At which share of As replaced by Sb does the mean nearest-neighbour distance of GaB5As6 (Cm) come to 2.158 Å, within 0.010 Å? This is determined here by calculations with PBE, carried out in the unnamed code. Runs can be performed at 0, 33.3, 50, 83.3 and 100 %, and at no settings in between.

The search begins at 83.3 %, with a result of 2.251 Å. As the result is too high and the direction of change is not yet known, we try 50 % next and obtain 2.179 Å. From the last two runs, a linear estimate puts the target at about 40 %. The closest setting available is 33.3 %, and there the result is 2.152 Å. The value is close enough to the target, and the search ends after three runs.